At what strain along [1-100] under uniaxial stress does the transverse strain of AlBP2 (P3m1) come to -0.5 %, to within 0.1 %? I looked for it with PBEsol, run in Quantum ESPRESSO 7.5. Any run would have to use one of -3, -1.5, +1.5 and +3 %.

At +1.5 %, the first result is -0.2 %. The current value is too high. The relevant fact here is that a crystal that is stretched in one direction usually shrinks across it. Following it, the next setting is +3 %. That run gives -0.5 %. That is close enough to the target of -0.5 %, and I stopped there.